Among 13 crystals that contain germanium, a crystal with a bulk modulus of 218 GPa (tolerance 6 GPa) is sought. Each candidate is calculated separately with SevenNet-0 in SevenNet.

The candidates and their volume per atom, as obtained in earlier calculations:

```
candidate	structure	volume per atom (Å³)
Si3Ge3N8	R3	10.612
ZrHfGe2O6	P4/mmm	13.919
CoNiPd2Si2Ge2	Pm	14.120
ZnCdSiGeO6	R3	10.628
Li2GeS3	Cc	21.004
Ca3GeP	Pm-3m	31.186
Ge11C	Cm	21.148
ZrHfTiGeO8	I-4	10.793
Li4MgZnSiGeO8	Pm	10.879
GeSn2N4	Pm	15.723
Si4GeSnC4	R3m	13.389
CoNi2Ge6	I4/mmm	15.551
CoRuSiGe	P4mm	12.402
```

For crystals that contain germanium, earlier results indicate that volume per atom and bulk modulus mostly move in opposite directions: a larger volume per atom goes with a lower bulk modulus. This relation is used to select candidates.

Candidate 1: ZrHfGe2O6. Calculated bulk modulus: 169 GPa. Below target. Selecting a smaller volume per atom: Si3Ge3N8, volume per atom 10.612 Å³, result 220 GPa. The search is complete: the crystal sought has been identified after two runs.